The uniaxial stress of MgO (rock salt) should reach -3.35 GPa, within 0.60 GPa. The strain along [001] under uniaxial stress needed for this is found by r2SCAN calculations in VASP 6.6.1. Calculations are available only at -2, -1, +1 and +2 %.

Starting at +1 %, the result is 2.60 GPa. The current value is too high, and more stretching needs more tensile stress. The search therefore moves to -2 %, which yields -6.27 GPa.

A straight line through the last two runs reaches the target at about -1.0 %. The nearest available setting, -1 %, gives -2.97 GPa. The result meets the target of -3.35 GPa within tolerance, so the search stops here, after three runs.

Summary of all runs in order of execution:

| strain (%) | uniaxial stress (GPa) |
|---|---|
| 1 | 2.60 |
| -2 | -6.27 |
| -1 | -2.97 |